Picking one crystal from crystals that contain sulfur by its maximum zone-centre phonon frequency without LO shift

Using r2SCAN in GPAW, candidates from 10 crystals that contain sulfur are calculated in turn to find a maximum zone-centre phonon frequency without LO shift of 380 cm⁻¹, within 10 cm⁻¹.

Known volume per atom of the candidates, taken from earlier calculations:

```
candidate           volume per atom (Å³)
MgHg2S3 (P3m1)                     25.08
CdHg3TeS3 (P3m1)                   28.24
ScCuTeS (Pmm2)                     21.71
CdGeCS (Pmm2)                      17.83
CdSnS2 (P4/mmm)                    22.17
Cu2HgGeS4 (I-42m)                  20.06
K2CdSiS4 (I-42m)                   27.94
MgZnSeS (P3m1)                     22.71
Mg3ZnTeSe2S (Amm2)                 26.11
BaS (NiAs type)                    33.53
```

Among crystals that contain sulfur, a larger volume per atom has mostly gone with a lower maximum zone-centre phonon frequency without LO shift in earlier results, so that guides which candidate to try.

1. A first calculation for CdSnS2 gives 193 cm⁻¹.
2. To raise the result, the next crystal has a smaller volume per atom: CdGeCS, at 17.83 Å³. Its calculation gives 725 cm⁻¹.
3. Linear estimate from the last two results: a volume per atom of about 20.64 Å³. Next is Cu2HgGeS4 (20.06 Å³), the closest left, with 376 cm⁻¹.

Close enough to 380 cm⁻¹, so this crystal is the one looked for.